Selection of crystals that contain molybdenum by product of resistivity and mean free path

This search looked among 12 crystals that contain molybdenum for one with a product of resistivity and mean free path of 33.075 ×10⁻¹⁶ Ω m², within 0.500 ×10⁻¹⁶ Ω m². Candidates were calculated one after another using PBE+D3(BJ) in VASP. Before the search, the volume per atom of each candidate was already known from earlier calculations:

\begin{tabular}{lrr}
\hline
candidate & structure & volume per atom (Å³) \\
\hline
ZrMoTeS3 & P3m1 & 20.4 \\
HfMoTeS3 & P3m1 & 20.4 \\
NbMoSeS3 & P3m1 & 18.5 \\
NbMoSe4 & P-6m2 & 20.4 \\
ReMoTe2S2 & P3m1 & 20.0 \\
MoSnSe4 & P-6m2 & 22.2 \\
TaMoSe3S & P3m1 & 19.9 \\
NbMoSe3S & P3m1 & 19.8 \\
MoCl & R-3m & 17.0 \\
TaMoSe4 & P-6m2 & 20.3 \\
NbMoTe2Se2 & P3m1 & 22.5 \\
TaMoTe2Se2 & P3m1 & 22.8 \\
\hline
\end{tabular}

Among crystals that contain molybdenum, a larger volume per atom mostly went with a larger product of resistivity and mean free path in earlier results, and the search made use of this.

The first candidate was TaMoSe4, with a product of resistivity and mean free path of 31.766 ×10⁻¹⁶ Ω m².

To raise the value, a larger volume per atom was needed. ZrMoTeS3, with a volume per atom of 20.4 Å³, came next and gave 22.481 ×10⁻¹⁶ Ω m².

For ZrMoTeS3, the value moved the wrong way despite the rule of thumb, which showed that the volume per atom was not the only factor. The search was continued. Being too low, this pointed to a crystal with a larger volume per atom. The choice was TaMoTe2Se2, with 22.8 Å³, and it gave 33.195 ×10⁻¹⁶ Ω m².

This crystal satisfied the target within the tolerance, and no further candidates were checked.